## Search over strain along [110] under uniaxial stress for a target volume per atom in CdS (zinc blende)

Using VASP 6.6.1 with PBEsol, we locate the strain along [110] under uniaxial stress at which CdS (zinc blende) reaches a volume per atom of 24.874 Å³ to within 0.010 Å³. The available settings are limited to -2, -1, 0, +1 and +2 %.

At 0 %, the first calculation yields 24.805 Å³.
So far the result is too low. From physics, stretching a crystal usually gives it more volume. This points to +1 %, and the run gives 24.869 Å³.
This satisfies the tolerance, and the search concludes.